### Screening crystals that contain calcium for a target density

The question was which of 12 crystals that contain calcium had a density of 1.58 g/cm³, within 0.20 g/cm³. The density was calculated for one candidate at a time with PBE in VASP.

The mean atomic mass was already known for each candidate and is listed below.

```
candidate,structure,mean atomic mass (u)
CaF,rock salt,30
CaIr2S4,I4/mmm,79
CaH4,I4/mmm,9
CaTl2H2,P-3m1,90
CaB2H2,P-3m1,13
CaMn3,Cu3Au type,51
CaMg2F,P6_3/mmc,27
Ba3CaNi,Pm-3m,102
Ca3HfI,Pm-3m,85
CaSbC,P4/nmm,58
CaRu3,Cu3Au type,86
Ca2H5,P2/m,12
```

In earlier results for crystals that contain calcium, those with a higher mean atomic mass tended to have a higher density. Candidates were chosen with this in mind.

The first candidate was CaB2H2, whose density came out as 2.54 g/cm³.

A candidate with a lower mean atomic mass was needed because the result was too high. CaH4, with 9 u, gave 1.69 g/cm³.

This was the crystal sought, and the search ended after two runs.